Calculations with SevenNet-l3i5 in SevenNet 0.13.0 are used to find the biaxial strain in the (100) plane at which the in-plane stress of AlInCu2O4 (P2/m) comes to -2.029 GPa, within 0.200 GPa. The available runs cover -1, -0.5, +0.5 and +1 % and nothing in between.

At +1 %, the first calculation yields 2.106 GPa. It is known that more stretching needs more tensile stress. With the current value too high, the search moves to -0.5 % and obtains -1.076 GPa.

The last two results, joined by a straight line, suggest about -0.95 %. At -1 %, the nearest setting on offer, the value is -2.156 GPa. With the target reached within the tolerance, no further runs are needed. In total the search took three runs.